Goal: an in-plane stress of 0.52 GPa for TaCu3As2I2 (Cmm2), within 0.10 GPa, by varying the biaxial strain in the (010) plane. All runs use PET-MAD-S 1.6 in UPET. Each run must use one of the following settings: -1.5, -0.75, +0.75 and +1.5 %.

A first run at -1.5 % yields -1.04 GPa. With the value too low, the search moves toward -0.75 % because more stretching needs more tensile stress. That run gives -0.50 GPa. The linear estimate from the last two runs is about +0.67 %. The next run uses the nearest available setting, +0.75 %, and gives 0.46 GPa. With this result inside the tolerance, the search for 0.52 GPa is complete.